For NiPtGe2 (P2_1/m), the biaxial strain in the (001) plane is changed until the volume per atom comes to 14.46 Å³, within 0.01 Å³. Method: SCAN. Program: VASP 6.6.1. Runs are available only at -1, -0.5, 0, +0.5 and +1 %.

Run 1 at 0 % gives 14.53 Å³. Current value: too high. It is known that stretching a crystal usually gives it more volume. That points to -1 %, which gives 14.40 Å³. A straight line through the two latest runs meets the target at about -0.54 %. At -0.5 %, the nearest setting, the run gives 14.46 Å³. This is within the tolerance. The search ends.